This section searches for the biaxial strain in the (001) plane at which ZnAu (CsCl type) has a mean nearest-neighbour distance of 2.7135 Å, within 0.0004 Å. The runs use AM05 in SIESTA. No values are stored for settings other than -2, -1, 0, +1 and +2 %.

At 0 %, the starting run gives 2.7115 Å. It is known that stretching a crystal usually moves its atoms apart. With the current value too low, the next setting is +2 %, and it gives 2.7186 Å.

Drawing a straight line through the last two results puts the target near +0.6 %. The closest setting on offer, +1 %, gives 2.7138 Å. That result is close enough to 2.7135 Å, and the search stops after three runs.